The task: find, among 10 crystals that contain indium, a crystal whose mean nearest-neighbour distance is 2.1198 Å within 0.0200 Å. We run SevenNet-0 in SevenNet, one candidate at a time.

The mean atomic mass of each candidate is already known and listed here.

```json
[
  {"candidate": "Mg3In2SiO8", "structure": "Cm", "mean atomic mass (u)": 32.8},
  {"candidate": "In8As5P3", "structure": "Pm", "mean atomic mass (u)": 86.6},
  {"candidate": "Al3In5P8", "structure": "R3m", "mean atomic mass (u)": 56.4},
  {"candidate": "InFe2Co4Pb", "structure": "R-3m", "mean atomic mass (u)": 83.7},
  {"candidate": "TiGaInAs3", "structure": "P3m1", "mean atomic mass (u)": 76.2},
  {"candidate": "Ga3InSb2P2", "structure": "Cm", "mean atomic mass (u)": 78.7},
  {"candidate": "InAgO2", "structure": "R-3m", "mean atomic mass (u)": 63.7},
  {"candidate": "Ba2LiInO4", "structure": "P4/mmm", "mean atomic mass (u)": 57.6},
  {"candidate": "InFe2Co4Si", "structure": "R-3m", "mean atomic mass (u)": 61.3},
  {"candidate": "In2FeO4", "structure": "spinel", "mean atomic mass (u)": 49.9}
]
```

We can use what is known for crystals that contain indium. In earlier results, those with a higher mean atomic mass mostly had a larger mean nearest-neighbour distance, so that is how we pick.

1. The first calculation, for Ba2LiInO4, gives a mean nearest-neighbour distance of 2.1819 Å.
2. Too high, which points to a lower mean atomic mass. In2FeO4, at 49.9 u, gives 2.1167 Å.

That is close enough to 2.1198 Å. This crystal is the answer, and the search took two runs.